Goal: among 9 crystals of space group C2/m, find one with a formation energy of -1.3218 eV/atom, within 0.0700 eV/atom. Formation energy is calculated one candidate at a time with PBEsol in Quantum ESPRESSO. Available beforehand: mean atomic mass for every candidate.

| candidate | mean atomic mass (u) |
|---|---|
| YAlIn2N4 | 50.2 |
| NaAgH2F4 | 26.1 |
| Pb2SeS | 131.4 |
| W5Mo2 | 158.7 |
| NaIn3Ag2S6 | 64.6 |
| TaAsO | 90.6 |
| RhRu5 | 101.4 |
| ScAl6GaN8 | 24.3 |
| NbMoO4 | 42.1 |

Earlier results on crystals of space group C2/m show a trend: where mean atomic mass is higher, formation energy is mostly higher. Candidates are chosen with this in mind.

First candidate: TaAsO. Formation energy: -1.1611 eV/atom. Result too high. Next candidate NaIn3Ag2S6, mean atomic mass 64.6 u, lower than before. Result -0.5729 eV/atom. NaIn3Ag2S6 moves away from the target despite its mean atomic mass. The rule of thumb is only rough. Result too high. Next candidate ScAl6GaN8, mean atomic mass 24.3 u, lower than before. Result -1.2922 eV/atom. Target met. This crystal ends the search after three runs.